At what strain along [110] under uniaxial stress does the uniaxial stress of SrHfO3 (cubic perovskite) come to 3.5 GPa, within 0.4 GPa? I answered this with PBE calculations in Quantum ESPRESSO 7.5. Only a fixed set of settings was available for the calculations, namely -1.6, -0.8, +0.8 and +1.6 %, so the answer has to be one of these.

The first run, at -1.6 %, gives -3.7 GPa. It is known that more stretching needs more tensile stress. As the result up to this point was too low, this pointed towards -0.8 %, which gave -1.8 GPa. A straight line through the last two runs reaches the target at about +1.43 %. The nearest available setting is +1.6 %, which gives 3.6 GPa. As this falls within the tolerance, no further runs were needed.